**Finding the right thickness of a film with (100) faces for a chosen density of states near the Fermi level in Hf4TiC5 (C2/m)**

We want the thickness of a film with (100) faces at which Hf4TiC5 (C2/m) has a density of states near the Fermi level of 0.51 states/eV per atom, to within 0.03 states/eV per atom, and we find it with PBEsol calculations in GPAW. Only 4.6, 9.3, 13.9 and 18.6 Å are available as settings for the runs.

The search opens at 4.6 Å, with a result of 0.81 states/eV per atom. The opening run sat at one end of the range of settings, and its value was too high. With only one direction left to explore, we move to 13.9 Å, which produces 0.35 states/eV per atom. Since the runs at 4.6 Å and 13.9 Å bracket the target, we try 9.3 Å, which lies between them, and get 0.50 states/eV per atom. That is within the tolerance, so the search ends here after three runs.

Here is the full list of runs, set out in the order in which they were made.

```
thickness (Å)	DOS within 0.2 eV of the Fermi level (states/eV per atom)
4.6	0.81
13.9	0.35
9.3	0.50
```